The question is which of 11 crystals of space group C2/m has a formation energy of -1.6392 eV/atom, within 0.0700 eV/atom. I calculate the formation energy for one candidate at a time with PBEsol in VASP 6.6.1. Earlier calculations give the following mean nearest-neighbour distance for the candidates.

| candidate | mean nearest-neighbour distance (Å) |
|---|---|
| V5SnN6 | 2.0152 |
| Cs2TeSe4 | 2.7993 |
| IrRu3O8 | 1.9386 |
| Mn2Fe5Co | 2.3961 |
| HfTi2N3 | 2.1108 |
| Sb4Te5Se | 3.0013 |
| Ti4NbN5 | 2.0921 |
| Cs3GaO3 | 2.3093 |
| Hg2Sn2Te3Se | 2.9768 |
| Pb4Te3S | 3.0782 |
| Li7InO4 | 1.8588 |

In earlier results for crystals of space group C2/m, the ones with a larger mean nearest-neighbour distance have mostly shown a higher formation energy. This guides which candidate I try next. I start with HfTi2N3. Its formation energy comes out as -1.9433 eV/atom. Too low. The next candidate has a larger mean nearest-neighbour distance: Cs3GaO3 (2.3093 Å). The result is -1.6194 eV/atom. With this crystal the target is met, and I end the search after two runs.